**Which share of Pt replaced by Pd gives PtSi2 (Pnnm) the wanted mean nearest-neighbour distance**

Goal: a mean nearest-neighbour distance of 2.385 Å for PtSi2 (Pnnm), within 0.001 Å, by choice of share of Pt replaced by Pd. The runs are done with PBEsol in the unnamed plane-wave code. The choice of settings is limited to 0, 25, 50, 75 and 100 %.

A first run at 75 % returns 2.392 Å. Too high, but a single point does not tell the direction. The second run, at 25 %, gives 2.388 Å. The direction was right, the step too short. Going further to 0 % gives 2.384 Å. The deviation from the target of 2.385 Å is within the tolerance, so no further runs are needed. Interpolated between the runs, 2.385 Å corresponds to about 6.2 %.